Target: a volume per atom of 12.44 Å³, within 0.40 Å³. Candidates: 13 crystals of four elements. Method: SCAN in VASP, one candidate per run. For guidance, the mean atomic mass of each candidate is given here.

```
candidate,structure,mean atomic mass (u)
BaHfAs2O8,P-3m1,49
CaPtB2O6,R-3,35
Al3BiSbP,P3m1,74
Ti2SnPbO6,P4/mmm,52
NiAuPdSn,P3m1,120
Y2AlInO6,R3,42
WMoSi2Ge2,P4mm,80
GaIn3As3N,Pm,82
YGa2InN4,I-4,50
Ba2HfTiO6,P4/mmm,60
LaFeAsO,P4/nmm,71
Al3GaInP5,R3m,42
BaHf2PbO6,Pmm2,80
```

Earlier results for crystals of four elements show that a higher mean atomic mass mostly goes with a larger volume per atom. This guides the choice.

For WMoSi2Ge2, the first candidate, the volume per atom comes out as 14.07 Å³.

Above the target. Next is LaFeAsO, whose mean atomic mass is lower at 71 u, giving 16.98 Å³.

For LaFeAsO, the result moved away from the target. The mean atomic mass is only a rough guide, and another candidate comes next. Since the result lies above the target, BaHfAs2O8 comes next, with a lower mean atomic mass of 49 u. Its value is 16.09 Å³.

The value exceeds the target, which points to a lower mean atomic mass. CaPtB2O6, with 35 u, gives 10.61 Å³.

A higher mean atomic mass should raise the result, so Y2AlInO6 (42 u) follows and gives 12.29 Å³.

With this result, the crystal sought is found after five runs.